Using PBEsol in VASP 6.6.1, I vary the biaxial strain in the (001) plane until the minimum direct gap of NaGe3P3 (Pmc2_1) is 1.353 eV to within 0.010 eV. I used structures relaxed beforehand with PBE. The settings open to me are -3, -2, -1 and 0 %, and nothing else.

Run 1 at -1 %: 1.450 eV.

The value is above the target. To find out which way to move, I ran 0 %, which gives 1.351 eV.

Good enough: the result is within tolerance, and I made two runs in total.

I estimate by interpolation that exactly 1.353 eV lies at about -0.02 %.